Calculations with PBE in CP2K 2026.2 are run on one candidate at a time to find which of 10 crystals of space group R3 has a band gap of 1.131 eV, within 0.100 eV. The calculations start from crystal structures that had previously been relaxed with r2SCAN. The table below gives the mean atomic mass of each candidate, which was already known before the search began.

```
candidate  mean atomic mass (u)
Cr4Se3S3                  54.11
Ti2ZnGeO6                 32.97
Zn3Se2S                   64.36
LiTi2BiO6                 40.76
Y2ScInO6                  43.36
Mg2SiGeO6                 24.53
ScGa2InO6                 39.52
MgTi2ZnO6                 28.14
Ru4SiPb3                 131.75
Ag6AsPS6                  67.53
```

Since earlier results for crystals of space group R3 show that those with a higher mean atomic mass mostly have a smaller band gap, the mean atomic mass served as a guide in choosing the next candidate.

1. For Ti2ZnGeO6, the first crystal tried, the result is 1.484 eV.
2. The result is too high. A crystal with a higher mean atomic mass is chosen next, namely ScGa2InO6, with 39.52 u, and the calculation gives 2.792 eV.
3. With ScGa2InO6, the result moved the wrong way despite the rule of thumb, so other factors besides the mean atomic mass play a part. The search is continued. Being above the target, this calls for a higher mean atomic mass. The next candidate is therefore Ag6AsPS6, whose mean atomic mass of 67.53 u leads to 1.128 eV.

This crystal is the one that was looked for, and the search stopped here.